**Which biaxial strain in the (0001) plane gives GaCuO2 (P6_3/mmc) the wanted minimum direct gap**

For GaCuO2 (P6_3/mmc), we vary the biaxial strain in the (0001) plane and calculate the minimum direct gap with LDA in GPAW 26.7.0 until it meets 1.44 eV, within 0.01 eV. A relaxation with PBE precedes these calculations and supplies the crystal structures. Only the settings -1, 0, +1 and +2 % are available for runs.

We start at 0 % and obtain 1.39 eV.

The value lies below the target. A single run gives no direction, so we try -1 % next and obtain 1.44 eV. That is within the tolerance, which ends the search after two runs.